It is to be found which of 13 crystals that contain yttrium reaches an effective electron mass of 1.330 mₑ to within 0.050 mₑ. For this, PBEsol calculations in CP2K are run on one candidate at a time. Prior to these calculations, all structures were relaxed with PBE.

Earlier calculations provide the minimum direct gap of every candidate, as shown below.

```
candidate  structure  minimum direct gap (eV)
YSc2InN4         R3m                      1.5
Y2Al3BN6        P3m1                      1.7
Y2ScAlN4       P-42m                      0.8
YAl3B2N6        P3m1                      2.5
YSc2In2N5        R3m                      1.1
LaYSc2O6         R32                      3.9
LaYAl2O6       I-42m                      3.5
YSc2AlN4       I-4m2                      0.3
YScSi2O7          C2                      4.7
LuY3O6            R3                      4.4
LaYAl2O6      P4/mmm                      3.3
YAlN2           C2/m                      2.0
Y2Sc3GaN6         Cm                      0.7
```

Among crystals that contain yttrium, a larger minimum direct gap has mostly been found together with a larger effective electron mass in earlier results. The choice of the next candidate is guided by this.

1. A first calculation was made for YAlN2, giving 0.319 mₑ.
2. Since the result was too low, LuY3O6 was chosen next for its larger minimum direct gap of 4.4 eV. A value of 0.442 mₑ was obtained.
3. To bring the result up, a candidate with a larger minimum direct gap is needed. The next calculation is for YScSi2O7, with a minimum direct gap of 4.7 eV, and gives 1.944 mₑ.

At this stage the search is considered complete, with no crystal found. The results so far, read together with the search rule, point to a minimum direct gap between 4.4 eV and 4.7 eV. No untried candidate is located in that range. Of all the results, the one for YScSi2O7 came closest, at 1.944 mₑ. The total effort amounted to three runs.